Using HSE06@PBE in GPAW 26.7.0, I vary the thickness of a film with (11-20) faces until the electron affinity of MgZnO2 (P3m1) is 3.412 eV to within 0.010 eV. I used structures relaxed beforehand with PBE. Runs are possible at 4.9, 6.6, 8.2 and 9.9 Å and at no other setting.

At 4.9 Å the result is 3.252 eV.

My starting point was already at the end of the range, and the result there was too low. That leaves only one direction to go, so the next run was 8.2 Å, which gave 3.414 eV.

Good enough: the result is within tolerance, and I made two runs in total.